**Tuning the band gap of ZnSiO3 (R32) through the strain along [11-20] under uniaxial stress**

The aim of this part of the work was to locate the strain along [11-20] under uniaxial stress for which the band gap of ZnSiO3 (R32) equals 5.164 eV within a tolerance of 0.010 eV. The calculations were carried out with HSE06@PBE in GPAW. The geometries underlying these results were relaxed with PBEsol in a preceding step. Since runs are possible only at 0, +1.5, +3 and +4.5 %, the answer is restricted to these values.

We began at 0 %, where the calculation yields 5.265 eV. With the first run at the edge of the range giving too high a value, the search could continue in one direction only, and the run at +1.5 % then gave 5.160 eV. This is close enough to the target of 5.164 eV to fall within the tolerance, which ended the search. An interpolation between the calculated points places the exact value of 5.164 eV at approximately +1.44 %.